Given 12 crystals of space group Cmmm, we look for one whose longitudinal speed of sound equals 5.74 km/s within 0.10 km/s, calculating candidates one by one with SevenNet-l3i5 in SevenNet 0.13.0. The table lists the mean nearest-neighbour distance of every candidate, taken from earlier calculations.

| candidate | mean nearest-neighbour distance (Å) |
|---|---|
| ZnCd3F8 | 2.147 |
| TaNb | 2.872 |
| CoCu | 2.513 |
| Cd3SnS4 | 2.764 |
| WMoSi4 | 2.604 |
| CsRb3K2Br6 | 3.556 |
| Ca3ZnF8 | 2.159 |
| Mg3ZnF8 | 2.018 |
| AlCoCu2 | 2.511 |
| YSc2In2N5 | 2.295 |
| Sr4MgZnN4 | 2.192 |
| Sr4TiRuO8 | 2.126 |

In earlier results for crystals of space group Cmmm, crystals with a larger mean nearest-neighbour distance mostly have a lower longitudinal speed of sound. This rule, which applies to crystals of space group Cmmm, directs the search.

A first calculation, for CsRb3K2Br6, yields a longitudinal speed of sound of 2.46 km/s. The result falls short of the target. We therefore choose AlCoCu2, whose mean nearest-neighbour distance is smaller (2.511 Å), and obtain 5.70 km/s. The condition is satisfied, and the search is complete after two runs.